Target: a Fermi velocity of 3.273 ×10⁵ m/s, within 0.100 ×10⁵ m/s. Candidates: 13 crystals of space group C2/m. Method: PBEsol in Quantum ESPRESSO 7.5, one crystal per run.

Each candidate's mean atomic mass is known beforehand and appears in the table below.

```
candidate  mean atomic mass (u)
CoRh                       80.9
FeNi3                      58.0
Cu3Ru                      72.9
NiCu3                      62.3
AgAu3                     174.7
CoCu3                      62.4
TiAl                       37.4
AgIrRu2                   125.6
NaNiO2                     28.4
NiPd                       82.6
AuSe                      138.0
Fe3Ni                      56.6
FePd3                      93.8
```

In earlier results for crystals of space group C2/m, candidates with a higher mean atomic mass mostly showed a higher Fermi velocity. That trend guides the selection here. The calculation for NiCu3, our first candidate, returns 5.023 ×10⁵ m/s. That is above the target, so the next candidate should have a lower mean atomic mass: TiAl, whose mean atomic mass is 37.4 u. It gives 3.331 ×10⁵ m/s. That meets the requirement, and this crystal is the one the search was after. The search took two runs.